**The lattice parameter a of ZrTaSiC (R3m) as a function of pressure**

At what pressure is the lattice parameter a of ZrTaSiC (R3m) equal to 3.19 Å, within 0.01 Å? We settle this with PET-MAD-S 1.6 calculations in UPET. In this set of calculations, runs are possible at 0, 3, 6 and 9 GPa and nowhere in between.

We start at 0 GPa and get 3.23 Å. The current value is too high. From physics, pressure usually shortens the lattice parameters, so the search moves on to 6 GPa. The result is 3.19 Å. This lands close enough to 3.19 Å, and we stop.